The density of Ag12Sn3Sb (Pmm2) depends on the strain along [100] under uniaxial stress. Which strain along [100] under uniaxial stress gives 10.047 g/cm³, within 0.005 g/cm³? PBEsol calculations in SIESTA 5.4.2 are used to find out. Runs are available only at -4.5, -3, -1.5 and 0 %.

First run: −1.5 %, giving 9.984 g/cm³. So far the value is too low. The search moves to −3 % because stretching a crystal usually lowers its density. Result: 10.016 g/cm³. A straight line through the two latest runs meets the target at about −4.5 %. At −4.5 %, the nearest setting, the run gives 10.044 g/cm³. That is close enough to 10.047 g/cm³. Search done after three runs.